The Fermi velocity as a search criterion across crystals that contain gold

We look among 11 crystals that contain gold for one with a Fermi velocity of 3.2 ×10⁵ m/s, within 0.3 ×10⁵ m/s. The Fermi velocity is calculated for one candidate at a time, with LDA in Quantum ESPRESSO. Structural relaxation was done separately, with PBE. For each candidate, the known mean atomic mass is given below.

```
candidate  structure  mean atomic mass (u)
Zr2Au         I4/mmm                 126.5
MnAu2         I4/mmm                 149.6
Fe2CoAu         Pmmm                  91.9
CoAuAs2        P-3m1                 101.4
GaAuO2          P3m1                  74.7
CuAu         WC type                 130.3
ZrCu2Au      Heusler                 103.8
Au2Pt         I4/mmm                 196.3
CuAgAu2       P4/mmm                 141.3
LaAgAu         P-6m2                 147.9
AuPd          P4/nmm                 151.7
```

Among crystals that contain gold, those with a higher mean atomic mass mostly have a higher Fermi velocity, according to earlier results. The search uses this trend.

1. We start with CoAuAs2. It gives 4.0 ×10⁵ m/s.
2. Since the value is too high, we try Fe2CoAu. Its mean atomic mass of 91.9 u is lower. The result is 3.1 ×10⁵ m/s.

It meets the target within the tolerance. The search ends after two runs.